Among 13 films that contain arsenic, we look for one with an electron affinity of 4.459 eV, within 0.050 eV. The electron affinity is calculated for one candidate at a time with WC in GPAW. The crystal structures used here had been relaxed beforehand with a different method, PBEsol.

Earlier calculations already provide the band gap of each candidate, as listed below.

<table>
<tr><th>candidate</th><th>crystal structure</th><th>film</th><th>band gap (eV)</th></tr>
<tr><td>Ga3InSbAs3(010)</td><td>Cm</td><td>8.3 Å</td><td>0.92</td></tr>
<tr><td>In3SbAsP(100)</td><td>Imm2</td><td>10.9 Å</td><td>0.54</td></tr>
<tr><td>InAs(10-10)</td><td>wurtzite</td><td>14.9 Å</td><td>0.39</td></tr>
<tr><td>GaBSbAs(11-20)</td><td>R3m</td><td>7.7 Å</td><td>0.56</td></tr>
<tr><td>In2AsN(11-20)</td><td>R3m</td><td>7.7 Å</td><td>0.36</td></tr>
<tr><td>Al2Ga3AsP4(010)</td><td>Cm</td><td>5.8 Å</td><td>0.34</td></tr>
<tr><td>Ga2AsN(11-20)</td><td>–</td><td>7 Å, As at the surface</td><td>0.63</td></tr>
<tr><td>Cd2AsCl(11-20)</td><td>P3m1</td><td>8.9 Å</td><td>0.70</td></tr>
<tr><td>Ga3As2P(100)</td><td>Pmn2_1</td><td>5.9 Å</td><td>0.22</td></tr>
<tr><td>AgAsO2(001)</td><td>C2</td><td>18.9 Å</td><td>2.24</td></tr>
<tr><td>AlAs(10-10)</td><td>wurtzite</td><td>10.4 Å</td><td>1.49</td></tr>
<tr><td>GaIn2As2P(010)</td><td>Cm</td><td>8.3 Å</td><td>1.22</td></tr>
<tr><td>Ga4SbAsN2(11-20)</td><td>–</td><td>7 Å, Sb at the surface</td><td>0.57</td></tr>
</table>

Previous results for films that contain arsenic point to a pattern. Those with a larger band gap tend to have a smaller electron affinity, and this pattern steers the search.

The calculation for Ga2AsN(11-20), the first candidate, gives 4.301 eV. The result is below the target. Turning to a crystal with a smaller band gap, we pick InAs(10-10) (0.39 eV) and get 4.454 eV. This is close enough to the target of 4.459 eV, so this crystal is the one the search was looking for, found after two runs.